# Pt7Si4 (Imm2): volume per atom against pressure

Question: at which pressure does the volume per atom of Pt7Si4 (Imm2) reach 14.39 Å³, within 0.02 Å³? We answer this with PBEsol calculations in VASP 6.6.1. Runs are only possible at 0, 2, 4 and 8 GPa.

Run 1 is at 0 GPa and gives 14.52 Å³. The last result is too high. The relevant physics is that pressure lowers the volume per atom. 4 GPa lies on the side this suggests. Its result is 14.28 Å³. A linear estimate from the last two points puts the target near 2.2 GPa. We run 2 GPa, the closest setting. It gives 14.40 Å³. The result falls within the tolerance. The search is done, with three runs in total.